There are 14 crystals that contain manganese. We need one with a formation energy of -2.3078 eV/atom within 0.1000 eV/atom. Each candidate is run separately with PBEsol in VASP. The candidates and their mean nearest-neighbour distance, as found in earlier calculations, are as follows.

| candidate | mean nearest-neighbour distance (Å) |
|---|---|
| MnFeNi9Pd (Amm2) | 2.46 |
| Mn3Co3Si2 (P-4m2) | 2.44 |
| Mn3AlC (Pm-3m) | 2.04 |
| MnFeCo3Pt3 (R-3m) | 2.61 |
| Li3Mn3SbO8 (C2/m) | 1.99 |
| Mn2Co (Fmmm) | 2.37 |
| TiVMnCu (P4mm) | 2.49 |
| Mn2FePd (P4/mmm) | 2.49 |
| MnCrO4 (P2_1/m) | 1.88 |
| Ba2Mn3As2O2 (I4/mmm) | 2.32 |
| MnFePt6 (I4/mmm) | 2.73 |
| Mn2Ni2N (Cmmm) | 1.90 |
| MnCoP (P-62m) | 2.25 |
| Li2MnF6 (P-31m) | 1.86 |

For crystals that contain manganese, earlier results show a trend: those with a larger mean nearest-neighbour distance mostly have a higher formation energy. The search uses this.

First candidate: Mn2FePd. Its formation energy is 0.0740 eV/atom.

Above target. Next candidate: Li2MnF6, whose mean nearest-neighbour distance is smaller at 1.86 Å. Result: -2.6621 eV/atom.

A straight line through the last two results puts the target at a mean nearest-neighbour distance of about 1.94 Å. Of those left, Mn2Ni2N comes nearest (1.90 Å). It gives -0.1965 eV/atom.

The result is above target. We move to a smaller mean nearest-neighbour distance and pick MnCrO4 (1.88 Å). Result: -1.8318 eV/atom.

Search closed. Based on the results so far and the search rule, the target crystal should have a mean nearest-neighbour distance between 1.86 Å and 1.88 Å. No untried candidate falls in that range. The closest result was that of Li2MnF6, at -2.6621 eV/atom.